**On the choice of biaxial strain in the (0001) plane for a specified volume per atom in Cd2PI (R3m)**

We determine the biaxial strain in the (0001) plane for which the volume per atom of Cd2PI (R3m) comes to 30.8 Å³, within 0.1 Å³, by a sequence of calculations with PBE+D3(BJ) in SIESTA 5.4.2. At settings other than -1.5, -0.75, 0, +0.75 and +1.5 %, no runs could be done.

The first run, at 0 %, gives 31.1 Å³. The current result is too high, and stretching a crystal usually gives it more volume. This fixes the side on which the next setting is chosen. At -0.75 % the calculation gives 30.8 Å³. The deviation from the target is now within the tolerance, and the search is concluded.